We go through 10 point defects in crystals that contain aluminium one at a time, computing the maximum gap near the Fermi level with LDA in VASP, until one lands within 0.080 eV of 0.849 eV. Earlier calculations give the distance to the site's neighbours for each candidate, listed in the table below.

```
candidate   crystal structure                      defect  mean distance to neighbours (Å)
InAlN2                   P3m1  Ga-doped, cell of 36 atoms                           1.9907
ScAl5N6                    R3  Zn-doped, cell of 48 atoms                           2.0049
Al2AsP                   P3m1  Zn-doped, cell of 36 atoms                           2.4010
Al4Ga2As5P               P3m1  Ge-doped, cell of 36 atoms                           2.4151
Sc3AlIn2N6               C2/m                     8.33% C                           2.2218
Al2CdS4                   I-4  Ga-doped, cell of 35 atoms                           2.2670
Al4GaAs5                 Imm2                      10% Ge                           2.4277
YScAl2N4                 P2/m  Zn-doped, cell of 32 atoms                           2.2251
GaAlN2                  P-4m2  Ge-doped, cell of 32 atoms                           2.2577
Al2InN3                Cmc2_1  Mg-doped, cell of 24 atoms                           2.0423
```

Among point defects in crystals that contain aluminium, a larger distance to the site's neighbours mostly goes with a smaller maximum gap near the Fermi level, according to earlier results. The search uses this to pick candidates.

Starting candidate Mg-doped Al2InN3. Result: 2.094 eV.

Since the value is too high, we try Ge-doped GaAlN2, which has a larger distance to the site's neighbours (2.2577 Å). Result: 1.059 eV.

Linear estimate: a distance to the site's neighbours of about 2.3014 Å. Nearest remaining candidate: Ga-doped Al2CdS4 (2.2670 Å). Result: 2.834 eV.

Ga-doped Al2CdS4 breaks the expected trend and moves the value away from the target. We note that the distance to the site's neighbours is not everything and continue. We need a lower value and turn to Al4GaAs5 with 10% Ge, with a larger distance to the site's neighbours of 2.4277 Å. It returns 0.895 eV.

This crystal fits 0.849 eV, so the search closes after four runs.